We ask at which strain along [0001] under uniaxial stress the volume per atom of HfSiC2 (R3m) reaches 12.98 Å³, within 0.01 Å³, and answer this with PBEsol calculations in Quantum ESPRESSO. Runs are available at -2, -1, 0, +1 and +2 % and at no other settings.

At 0 %, the starting point, the result is 13.04 Å³.

The value so far is too high. Since stretching a crystal usually gives it more volume, the next run moved to -1 %, which gave 12.98 Å³. This meets the target of 12.98 Å³ within the tolerance, which concludes the search.